**Finding the biaxial strain in the (001) plane at which BAs (zinc blende) reaches a target isotopically pure lattice thermal conductivity at 300 K**

The isotopically pure lattice thermal conductivity at 300 K of BAs (zinc blende) is to reach 999 W/(m K), within 10 W/(m K), by a suitable choice of biaxial strain in the (001) plane. Calculations with PET-OMat-S in UPET find it. Runs are possible only at -1.5, 0, +1.5 and +3 %.

A first run at 0 % yields 1149 W/(m K). One run above the target fixes no direction, so a second is made at −1.5 %, giving 1192 W/(m K). That went the wrong way, so the next setting is +1.5 %, across from the earlier runs. It yields 1083 W/(m K). A linear estimate gives about +3.8 %. The nearest setting that can be run is +3 %. It gives 1000 W/(m K). This is within the tolerance, and the search stops here, after four runs.

The following table summarizes every run described above, in order.

| strain (%) | lattice thermal conductivity at 300 K, single isotopes (W/(m K)) |
|---|---|
| 0 | 1149 |
| −1.5 | 1192 |
| 1.5 | 1083 |
| 3 | 1000 |